**What pressure gives Si5Ge (P3m1) the wanted volume per atom**

I search for the pressure that gives Si5Ge (P3m1) a volume per atom of 20.12 Å³ (tolerance 0.03 Å³), calculating with PBEsol in GPAW. The settings available to me are 0, 1, 2 and 3 GPa, and no others.

The first setting I try is 1 GPa. Result: 20.33 Å³. The last result is too high, and pressure lowers the volume per atom. I therefore chose 2 GPa as the next setting. Result: 20.12 Å³. The result matches the target of 20.12 Å³ closely enough, so I end the search.